This search looks for the pressure that brings the band gap of TiSiO4 (F-43m) to 5.893 eV, with a tolerance of 0.020 eV, using HSE06 calculations run in Quantum ESPRESSO 7.5. The crystal structures used here had been relaxed beforehand with PBEsol. We were able to run the calculations at 0, 1.5, 3 and 6 GPa, and at no other settings.

The first run, at 1.5 GPa, gives 5.989 eV. The value is above the target. Since one run alone does not indicate the direction, we try 0 GPa, which gives 5.906 eV. The result is close enough to the target of 5.893 eV, and the search stops after two runs.